Strain along [010] under uniaxial stress as a control on the maximum zone-centre phonon frequency without LO shift of Ba2LaNbO6 (C2/m)

At which strain along [010] under uniaxial stress does the maximum zone-centre phonon frequency without LO shift of Ba2LaNbO6 (C2/m) come to 765 cm⁻¹, within 1 cm⁻¹? We answer this with r2SCAN+D3(BJ) calculations in the unnamed plane-wave code. Runs are available at -1, 0, +1 and +2 % and at no other setting.

Our first run uses 0 % and returns 771 cm⁻¹. The value lies above the target. With only one run, the direction is unclear, so a second run at +2 % follows and gives 765 cm⁻¹. The result lies within the tolerance, which ends the search after two runs.